To find a Debye temperature of 337.01 K within 10.00 K among 9 crystals of space group Pm-3m that contain phosphorus, the candidates are calculated one by one with PBEsol in VASP. The mean atomic mass of each candidate is already known and is listed below.

```
candidate  mean atomic mass (u)
Y4AsP3                       65
La4P3Te                      97
La3AlP                       95
Al4P3N                       27
Sc4AsP3                      43
La4Sb3P                     119
Sr3PN                        62
Sc4Sb3P                      72
Y4Sb3P                       94
```

For crystals of space group Pm-3m that contain phosphorus, earlier results indicate that the mean atomic mass and the Debye temperature mostly move in opposite directions: a higher mean atomic mass tends to accompany a smaller value of Debye temperature. The choice of candidates follows this.

1. The search starts with La3AlP, whose Debye temperature comes out as 253.00 K.
2. To raise the value, the next candidate is Sc4Sb3P, with a lower mean atomic mass of 72 u. Its result is 333.57 K.

The crystal therefore meets the requirement, and no further candidate is examined.